**Mean nearest-neighbour distance of BiSb3Se6 (R3m) as a function of biaxial strain in the (0001) plane**

At which biaxial strain in the (0001) plane does the mean nearest-neighbour distance of BiSb3Se6 (R3m) reach 2.826 Å, within 0.002 Å? Calculations with PBE+D3(BJ) in VASP 6.6.1 answer this. Values are available at -4.5, -3, -1.5 and 0 %. Other settings have no entries.

First run: at 0 %, 2.850 Å. The value so far is too high. Since stretching a crystal usually moves its atoms apart, the next run uses −3 %. It gives 2.825 Å. This is within the tolerance. The search ends here.